### Search among crystals of two elements by bulk modulus

Calculations with PBE+U in VASP, done for one candidate at a time, are used to find which of 10 crystals of two elements has a bulk modulus of 147 GPa, within 2 GPa. Earlier calculations give the following values of mean nearest-neighbour distance for the candidates.

| candidate | mean nearest-neighbour distance (Å) |
|---|---|
| HgSe (zinc blende) | 2.715 |
| WO3 (Cmcm) | 1.820 |
| CdSe (zinc blende) | 2.686 |
| CuI (zinc blende) | 2.656 |
| MgSe (zinc blende) | 2.595 |
| Cu2S (Pn-3m) | 2.151 |
| ZnSe (zinc blende) | 2.469 |
| Cu2O (Pn-3m) | 1.854 |
| CuCl (zinc blende) | 2.362 |
| CuBr (zinc blende) | 2.494 |

In earlier results for crystals of two elements, those with a larger mean nearest-neighbour distance were mostly the ones with a lower bulk modulus. This is used to pick the next candidate.

Starting with CuI, the calculation gives 32 GPa. With the value below the target, WO3 is tried next for its smaller mean nearest-neighbour distance of 1.820 Å. The result is 148 GPa. The target of 147 GPa is met within the tolerance by this crystal, and no further candidates are needed.